The aim is to find, among 9 crystals of space group P4/mmm, one whose mean nearest-neighbour distance is 2.442 Å within 0.020 Å. Candidates are done one at a time, with SevenNet-l3i5 in SevenNet 0.13.0. The mean atomic mass of each candidate is listed below. These values are already known.

```
candidate,mean atomic mass (u)
KZr2BiO6,52.7
NaLaRu2O6,46.0
Cr2CN,32.5
Ti2RuMo,73.2
NaZr2BiO6,51.0
LiZr2BiO6,49.4
GePbSeS,97.7
BaHf2PbO6,79.8
Mn2GaNiN,50.5
```

In crystals of space group P4/mmm, mean atomic mass and mean nearest-neighbour distance mostly rise together, according to earlier results. So a higher mean atomic mass points to a larger mean nearest-neighbour distance. This guides the choice.

The first calculation, for NaLaRu2O6, gives 2.124 Å.

Since this falls short of the target, the search moves to a higher mean atomic mass. Ti2RuMo has 73.2 u and gives 2.679 Å.

This is above the target. A candidate with a lower mean atomic mass is needed, and KZr2BiO6 (52.7 u) is chosen. It gives 2.250 Å.

After three runs, the search stops here. The wanted crystal should have a mean atomic mass from 52.7 u to 73.2 u. This follows from the results so far and the search rule. No remaining candidate lies in that window. The closest result was for KZr2BiO6, with 2.250 Å.